The aim is the pressure that brings the lattice parameter a of InSe (P6_3/mmc) to 3.95 Å within 0.01 Å. The calculations use LDA in SIESTA 5.4.2. Calculations are available only at 0, 0.5, 1 and 2 GPa.

We begin at 0.5 GPa, which gives 3.99 Å.

The value so far is too high. Since pressure usually shortens the lattice parameters, the next run used 2 GPa, which gave 3.95 Å.

This value falls within the tolerance, and no further runs are needed.